This brief looks for the share of Al replaced by Sc at which AlGaO3 (Cm) has a volume per atom of 9.825 Å³, to within 0.090 Å³. The calculations use r2SCAN+rVV10 and are run with the unnamed code. For reference, the available settings are 0, 25, 50, 75 and 100 %, and no others.

A first run is made at 50 %. The result is 10.691 Å³. This is too high. One run does not show which way to go, so a second run is made at 25 %. It gives 10.316 Å³. Continuing in the same direction, the next run is at 0 %, with a result of 9.867 Å³. With 9.867 Å³ at 0 %, the target is met.

For reference, the runs above are collected below in the order they were made.

| share replaced (%) | volume per atom (Å³) |
|---|---|
| 50 | 10.691 |
| 25 | 10.316 |
| 0 | 9.867 |